For RuSn2 (I4/mcm), I searched for the biaxial strain in the (100) plane that gives a strain normal to the plane of -1.171 % within 0.100 %, using calculations with PBEsol in the unnamed plane-wave code. I could only run the calculations at -1.6, -0.8, +0.8 and +1.6 %.

I started at -0.8 % and got 0.615 %. The value so far was too high. Since a crystal that is stretched in a plane usually gets thinner across it, I moved to +0.8 %, which gave -0.611 %. The straight line through the two most recent points meets the target at about +1.53 %, so I chose +1.6 % as the nearest possible setting. This gave -1.237 %. Since this lies within the tolerance, I took it as the final result and stopped.